Among 12 crystals that contain nitrogen, we look for one whose effective hole mass equals 0.72 mₑ within 0.03 mₑ. VASP 6.6.1 calculates the effective hole mass at the mBJ level for one candidate at a time. We relax all structures with PBE before these calculations. The following table gives the minimum direct gap of the candidates, taken from earlier calculations.

| candidate | minimum direct gap (eV) |
|---|---|
| YInN2 (R-3m) | 2.767 |
| Li16Sb2N8O (R-3) | 3.674 |
| ZnIn6SiN8 (P3m1) | 0.686 |
| YAlN2 (R-3m) | 2.946 |
| TaNbN2 (Imm2) | 0.860 |
| Sc2Al2GaN5 (C2/m) | 2.442 |
| Sc5AlN6 (R3) | 2.682 |
| BN (wurtzite) | 9.603 |
| AlB2N3 (Imm2) | 4.736 |
| MgSiN2 (Pna2_1) | 5.698 |
| Al2GaInN4 (Pm) | 2.575 |
| GaInBN3 (P3m1) | 1.559 |

The choice draws on earlier results for crystals that contain nitrogen: where the minimum direct gap is larger, the effective hole mass is mostly larger as well.

We start with ZnIn6SiN8, which gives 0.41 mₑ.

That is too low, so the next candidate has a larger minimum direct gap: Sc5AlN6, at 2.682 eV. It gives 0.47 mₑ.

The value undershoots, so we select AlB2N3, whose minimum direct gap of 4.736 eV is larger. This gives 0.80 mₑ.

The straight line through the two latest results hits the target near a minimum direct gap of 4.238 eV. Li16Sb2N8O, at 3.674 eV, is the nearest remaining choice and returns 1.07 mₑ.

Against expectation, Li16Sb2N8O shifts the result away from the target. We conclude that minimum direct gap alone does not control it and continue. To bring the value down, we pick a crystal with a smaller minimum direct gap, YInN2 at 2.767 eV. It gives 0.72 mₑ.

YInN2 meets the target with 0.72 mₑ, after five runs.